Which biaxial strain in the (001) plane gives GeC (zinc blende) the wanted band gap

This search looks for the biaxial strain in the (001) plane at which the band gap of GeC (zinc blende) comes to 2.635 eV, within 0.030 eV, using GFN1-xTB in tblite. Our setup supports runs at -2, -1, 0, +1 and +2 % only.

The search begins at 0 %, with a result of 3.019 eV.

To find the direction after a result above the target, we run at −1 % and obtain 3.133 eV.

Reversing the direction, we try +1 % and get 2.826 eV.

A linear estimate from the last two runs puts the target near +2.2 %. We run at +2 %, the closest available setting, and obtain 2.636 eV.

With the result inside the tolerance around the target of 2.635 eV, the search finishes after four runs.